The aim is to find, among 14 crystals of space group Pna2_1, one with a minimum direct gap of 2.0 eV, within 0.2 eV. Candidates are calculated one after the other with r2SCAN in the unnamed code. Earlier calculations give the volume per atom of each candidate:

```
candidate  volume per atom (Å³)
NbSbO4                    13.63
MnSiN2                    10.70
MgGeN2                    11.74
MgGeAs2                   24.74
CdHgS2                    25.72
MgSiN2                    10.60
BeSiN2                     8.33
MgGeSb2                   31.51
InAgS2                    24.65
Al2O3                      8.98
LiInS2                    22.90
TiZnO3                     9.98
ZnGeN2                    11.35
Sc2O3                     12.32
```

Previous results on crystals of space group Pna2_1 indicate that the minimum direct gap is mostly smaller when the volume per atom is larger. This trend directs the search. The first candidate is Al2O3. Its minimum direct gap comes out as 6.0 eV. Above target, so the next candidate is CdHgS2, with a larger volume per atom of 25.72 Å³. It gives 0.7 eV. Linear estimate from the last two results: a volume per atom of about 21.61 Å³. The closest remaining candidate is LiInS2, at 22.90 Å³. Result: 2.8 eV. A straight line through the two latest results gives a volume per atom of about 23.97 Å³. InAgS2 comes nearest with 24.65 Å³, and its result is 1.0 eV. No match was found in this search. Based on the computed values and the rule used to pick candidates, the crystal sought should have its volume per atom between 22.90 Å³ and 24.65 Å³. The untried candidates all lie outside this range. LiInS2 came closest, with 2.8 eV.